Question: which of the 8 crystals that contain nitrogen has a density of 3.40 g/cm³, within 0.09 g/cm³? The density is calculated with LDA in Quantum ESPRESSO 7.5, one candidate at a time.

Candidates and their known mean atomic mass:

\begin{tabular}{lrr}
\hline
candidate & structure & mean atomic mass (u) \\
\hline
AlBN2 & P3m1 & 16.5 \\
HfTi5N6 & C2/m & 41.8 \\
Ga3As2N & P3m1 & 62.2 \\
KCu2BN2 & I4/mmm & 34.2 \\
ScGaInN3 & C2/m & 45.3 \\
NbMoN2 & Pmm2 & 54.2 \\
Sc5InN6 & P-3m1 & 35.3 \\
ScAlIn2N4 & Cmmm & 44.7 \\
\hline
\end{tabular}

The choice is guided by earlier results for crystals that contain nitrogen, in which those with a higher mean atomic mass mostly also have a higher density.

First, ScAlIn2N4. Result: 6.78 g/cm³. The result exceeds the target. Next: KCu2BN2, whose mean atomic mass is lower (34.2 u). Result: 5.12 g/cm³. Above the target, so the choice moves to a lower mean atomic mass. AlBN2 (16.5 u) gives 3.42 g/cm³. The result matches the target 3.40 g/cm³, so this is the crystal looked for. The search stops after three runs.